For CoNiIrSi6 (I4mm), I'm looking for the pressure that gives a lattice parameter a of 3.8440 Å ± 0.0040 Å, using MACE-MPA-0 in MACE 0.3.16. For this check, the available settings are 0, 3, 6 and 12 GPa, so the answer has to come from one of those.

Starting point 0 GPa, result 3.8906 Å. Pressure usually shortens the lattice parameters. Given that the value is too high, 6 GPa is the sensible next setting, and it gives 3.8420 Å. This one is inside the tolerance, and the search ends with two runs. An interpolation between runs puts exactly 3.8440 Å at about 5.75 GPa.